## Screening oxygen-doped crystals by change in volume per atom

The target is a change in volume per atom of 0.49 % with a tolerance of 0.06 %, among 9 oxygen-doped crystals. Calculations use PBEsol in VASP, one candidate at a time.

From earlier calculations, the candidates have the following distances to the site's neighbours:

\begin{tabular}{lrrr}
\hline
candidate & crystal structure & defect & mean distance to neighbours (Å) \\
\hline
NbMo3CN3 & P3m1 & O-doped, cell of 32 atoms & 2.25 \\
YSc2InN4 & I4/mmm & O-doped, cell of 32 atoms & 2.36 \\
Si5C & P2/m & O-doped, cell of 24 atoms & 1.46 \\
ZrHfTiN3 & Imm2 & O-doped, cell of 30 atoms & 2.31 \\
B4PN3 & Cm & O-doped, cell of 40 atoms & 1.50 \\
MgSnN2 & R3m & O-doped, cell of 28 atoms & 2.09 \\
Ti4BS2N & P-3m1 & O-doped, cell of 32 atoms & 2.16 \\
TaMoN & P4/nmm & O-doped, cell of 24 atoms & 2.25 \\
AlGa3PN3 & P3m1 & O-doped, cell of 32 atoms & 2.05 \\
\hline
\end{tabular}

Earlier results for oxygen-doped crystals show that those with a larger distance to the site's neighbours mostly have a smaller change in volume per atom. This guides the choice.

We begin with O-doped ZrHfTiN3. Its change in volume per atom comes out as 0.19 %.

The result lies below the target. A crystal with a smaller distance to the site's neighbours comes next, O-doped NbMo3CN3 (2.25 Å), and gives 0.48 %.

That matches the target of 0.49 %, and the search among the crystals stops here.